At which share of Te replaced by Se does BiSbTe3 (R-3m) attain a lattice parameter b of 4.323 Å, to within 0.008 Å? This was determined from PBE+D3(BJ) calculations performed with VASP 6.6.1. Calculations are available only at the following settings: 0, 8.3, 58.3, 91.7 and 100 %.

The first run, at 58.3 %, gives 4.190 Å. This lies below the target. A second run at 8.3 %, needed to determine the direction of change, yields 4.307 Å. A linear estimate from the last two results places the target near 1.5 %. At the closest available setting, 0 %, we obtain 4.326 Å. This agrees with the target of 4.323 Å within the tolerance, and the search ends after three runs.